The target is a formation energy of -2.70 eV/atom ± 0.10 eV/atom. Among 10 crystals of space group C2, candidates are calculated one by one using r2SCAN (unnamed code).

The candidates and their known mean atomic mass:

| candidate | mean atomic mass (u) |
|---|---|
| Mg2Cd2HgTeSe4 | 91.8 |
| Al2Cu2TeS3 | 50.6 |
| In9Pb | 124.1 |
| Si6GeSnO16 | 25.7 |
| Na3LiNb4O12 | 32.0 |
| YScN2 | 40.5 |
| Na2Al2SeS3 | 34.4 |
| CoPd5C2 | 76.9 |
| TiTaSi3Ge | 64.3 |
| Mg2Cd2HgSe5 | 86.9 |

For crystals of space group C2, a higher formation energy is mostly found together with a higher mean atomic mass, according to earlier results. Candidates are chosen accordingly.

The first calculation, for TiTaSi3Ge, yields -0.43 eV/atom. This is above the target, so the next candidate has a lower mean atomic mass: Na3LiNb4O12, with a mean atomic mass of 32.0 u. It gives -2.70 eV/atom. This crystal meets the criterion. The search ends after two runs.